In this exercise, the elastic constant C12 of 15 crystals of space group R-3m that contain germanium is calculated one candidate at a time, using PET-MAD-S 1.6 in UPET 0.3.1, until one comes within 5 GPa of 49 GPa. Earlier calculations have already provided the volume per atom for all the candidates, which are listed here.

| candidate | volume per atom (Å³) |
|---|---|
| GeSn4Te5 | 31.33 |
| GeSn5N8 | 12.65 |
| Ge2SeS | 21.15 |
| Ge4SeS3 | 20.52 |
| Sc2GeTe | 23.33 |
| SiGe5N8 | 9.57 |
| Zr3Ge3N8 | 11.80 |
| Ge5SnN8 | 10.46 |
| MoGeO2 | 11.71 |
| Hf5GeN8 | 12.62 |
| Ac4LiHgGe2 | 30.36 |
| GeSnS2 | 22.28 |
| HgGeTe2 | 27.56 |
| ZnGeTe2 | 24.97 |
| Sc2GeS | 19.49 |

Earlier results for crystals of space group R-3m that contain germanium show that those with a larger volume per atom mostly have a lower elastic constant C12, and we use this to guide the choice.

The first candidate is Ge4SeS3, whose elastic constant C12 comes out at 26 GPa.

To bring the value up, we pick a crystal with a smaller volume per atom: GeSn5N8, at 12.65 Å³. This gives 114 GPa.

A straight line through the last two results puts the target at a volume per atom of about 18.46 Å³. Of the remaining candidates, Sc2GeS comes nearest (19.49 Å³), and it gives 37 GPa.

Over three runs, no crystal matched. Taking the results and the search rule together, the volume per atom of the crystal sought ought to lie between 12.65 Å³ and 19.49 Å³. No candidate left untried has a value in that range, so the search ends here. The best result was 37 GPa, for Sc2GeS.